# Matching a wanted volume per atom among crystals of three elements

The task is to find, among 14 crystals of three elements, one with a volume per atom of 27.53 Å³ within 0.80 Å³. The volume per atom is calculated with MACE-MPA-0+D3(BJ) in MACE, candidate by candidate.

For guidance, the table gives the mean atomic mass of every candidate, already known.

```
candidate         structure  mean atomic mass (u)
In3As2P              Cmc2_1                  87.5
Cd2AsBr                P3m1                  94.9
HfPtS4                 P2/m                  83.6
HfSiC2                 P3m1                  57.6
Al2Ge4O11               P-1                  30.6
BaCu2O2            I4_1/amd                  59.3
Al2SiO5                Pnnm                  20.3
TiSnO4                 Cmmm                  38.4
MgCdSe2               P-4m2                  73.7
InB2P3                   R3                  38.2
Ba2I2O                 Cmmm                 108.9
HfGeO4               P6_3mc                  52.5
YCuS2                  R-3m                  54.1
GaBiO3     cubic perovskite                  65.3
```

For crystals of three elements, earlier results link a higher mean atomic mass mostly to a larger volume per atom. The next candidate is chosen accordingly. Starting with Al2Ge4O11, we obtain a volume per atom of 13.99 Å³. Below target. The next candidate, MgCdSe2, has a higher mean atomic mass of 73.7 u and gives 27.42 Å³. This crystal is therefore the one looked for. Search complete after two runs.